Finding the biaxial strain in the (0001) plane that gives Al6GaSb2As5 (R3m) a target density

The task is to find the biaxial strain in the (0001) plane at which Al6GaSb2As5 (R3m) has a density of 4.01 g/cm³, to within 0.01 g/cm³. The calculations use PET-OMat-S in UPET. Only -1.6, -0.8, 0, +0.8 and +1.6 % can be chosen as settings for a run.

At 0 %, the starting point, the result is 3.97 g/cm³. At this point the value is too low. Recall that stretching a crystal usually lowers its density. Following this, we move to -0.8 %, which gives 4.01 g/cm³. Since this lies within the tolerance, we stop here.